Selection from crystals that contain tin by minimum direct gap

The minimum direct gap is to be calculated, candidate by candidate, for 10 crystals that contain tin until one matches 3.50 eV within 0.10 eV. All runs use r2SCAN in VASP.

Each candidate's mean atomic mass, known in advance, is given in the table.

| candidate | mean atomic mass (u) |
|---|---|
| SiSn2 (Imm2) | 88.5 |
| SiSn3O8 (Cmmm) | 42.7 |
| Sn2Pb3Te3Se2 (I4mm) | 140.0 |
| GeSn4Te4Se (R3m) | 113.7 |
| Li2SnBr4Cl2 (I4/mmm) | 58.1 |
| Zr2SnPb3O9 (Amm2) | 71.1 |
| BaSnS2 (P2_1/c) | 80.0 |
| SnSeS (R3m) | 76.6 |
| SnSiO4 (Imm2) | 35.1 |
| Hf3SnO8 (P2/m) | 65.2 |

Prior data on crystals that contain tin link a higher mean atomic mass with a smaller minimum direct gap in most cases. This relation directs the search.

For SiSn2, the first candidate, the minimum direct gap comes out as 0.27 eV.

To raise the result, the search moves to a lower mean atomic mass with SnSiO4 (35.1 u), which gives 3.54 eV.

The search concludes with this crystal, which matches the target.